For Li4BrCl3 (R-3m), the share of Br replaced by I is varied until the volume per atom is within 0.100 Å³ of 19.505 Å³. The runs use MACE-MPA-0 in MACE. Results can be obtained for 0, 33.3, 66.7 and 100 %, and for no setting in between or beyond.

The search begins at 66.7 %, which gives 19.265 Å³.

This is below the target, and one run does not show which direction raises it, so a second run is made at 100 %. It gives 19.746 Å³. The target of 19.505 Å³ lies between the results for the neighbouring settings 66.7 % and 100 %. Neither result is within the tolerance, so the search ends without a match. The closest is 66.7 % at 19.265 Å³, and linear interpolation places the target near 83 %.